Adjusting the biaxial strain in the (001) plane to obtain a chosen minimum direct gap for ScZn2CuSe4 (I-42m)

In this section I look for the biaxial strain in the (001) plane that brings the minimum direct gap of ScZn2CuSe4 (I-42m) to 1.539 eV, within 0.008 eV, with calculations done in Quantum ESPRESSO at the PBE level. Only the settings -3, -2, -1 and 0 % were available for the runs.

A first run was made at -3 % and gave 1.565 eV.

Run one used an end setting and came out too high. That leaves settings on one side only. Next is -1 %, which gives 1.467 eV.

Drawing a straight line through the last two results, the target would be reached at about -2.5 %. The closest setting available is -2 %, and it gives 1.540 eV.

This is close enough to the target of 1.539 eV, so the search ended after three runs.